A wanted ionisation energy sought among films that contain tin

The search concerns 10 films that contain tin, of which one with an ionisation energy of 4.80 eV (within 0.10 eV) is wanted. Each ionisation energy is calculated separately with PBEsol in GPAW.

The band gap of each candidate is known from earlier calculations and is listed below.

| candidate | crystal structure | film | band gap (eV) |
|---|---|---|---|
| Cs2SnI4Br2(110) | Imm2 | 19.8 Å | 0.430 |
| Si3GeSn2(11-20) | P3m1 | 6.1 Å, H-capped | 1.320 |
| SnS(110) | rock salt | 12.2 Å | 0.513 |
| HfSnO4(010) | P2_1/c | 4.8 Å | 2.381 |
| ZrSnS4(110) | Imma | 5.1 Å | 1.144 |
| GeSn3C2(11-20) | P3m1 | 3.8 Å | 0.626 |
| SnSO(001) | P2_13 | 8.6 Å | 0.676 |
| SnSiO4(100) | I-4 | 10.5 Å | 2.571 |
| GeSn(10-10) | P-3m1 | 3.7 Å, H-capped | 0.412 |
| GeSnS2(010) | Cm | 5.9 Å | 0.426 |

The choice is guided by earlier results for films that contain tin, in which those with a larger band gap mostly have a higher ionisation energy.

1. The search starts with ZrSnS4(110), giving 6.00 eV.
2. As the value is too high, GeSnS2(010) is calculated next, its band gap being smaller at 0.426 eV. The result is 4.39 eV.
3. Linear estimation from the last two results gives a band gap of about 0.609 eV. The nearest remaining candidate, GeSn3C2(11-20) (0.626 eV), is calculated and gives 4.82 eV.

The target is met by this crystal, so no further candidates are examined.